Searching crystals that contain scandium for a wanted maximum zone-centre phonon frequency without LO shift

Using PBE in VASP, we calculate the maximum zone-centre phonon frequency without LO shift of 12 crystals that contain scandium, one at a time, until we find one at 584.18 cm⁻¹ within 20.00 cm⁻¹.

Here are the values of bulk modulus for the candidates, known from earlier calculations.

```json
[
  {"candidate": "Sc3InN4", "structure": "Pm-3m", "bulk modulus (GPa)": 188.3},
  {"candidate": "Sc3GaGe", "structure": "Pm-3m", "bulk modulus (GPa)": 58.0},
  {"candidate": "YSc2In2N5", "structure": "C2/m", "bulk modulus (GPa)": 169.6},
  {"candidate": "ScAl", "structure": "CsCl type", "bulk modulus (GPa)": 76.1},
  {"candidate": "ScGaN2", "structure": "P3m1", "bulk modulus (GPa)": 145.8},
  {"candidate": "YSc2In2N5", "structure": "I4mm", "bulk modulus (GPa)": 169.5},
  {"candidate": "Sc5GaN6", "structure": "C2/m", "bulk modulus (GPa)": 197.3},
  {"candidate": "Sc3CdC", "structure": "Pm-3m", "bulk modulus (GPa)": 92.4},
  {"candidate": "ScTaO4", "structure": "Cmmm", "bulk modulus (GPa)": 187.4},
  {"candidate": "YSc3N", "structure": "Pm-3m", "bulk modulus (GPa)": 76.2},
  {"candidate": "Sc2GaN3", "structure": "P-3m1", "bulk modulus (GPa)": 199.6},
  {"candidate": "Sc2AlN3", "structure": "P-3m1", "bulk modulus (GPa)": 211.1}
]
```

Earlier results show that, for crystals that contain scandium, the maximum zone-centre phonon frequency without LO shift is mostly higher where the bulk modulus is higher. This is the rule we use to pick candidates. Starting with Sc3CdC, we find a maximum zone-centre phonon frequency without LO shift of 373.49 cm⁻¹. That is too low, so next we take a crystal with a higher bulk modulus: YSc2In2N5 (I4mm), whose bulk modulus is 169.5 GPa. It gives 595.91 cm⁻¹. So this crystal is the one we were searching for, and we can stop here.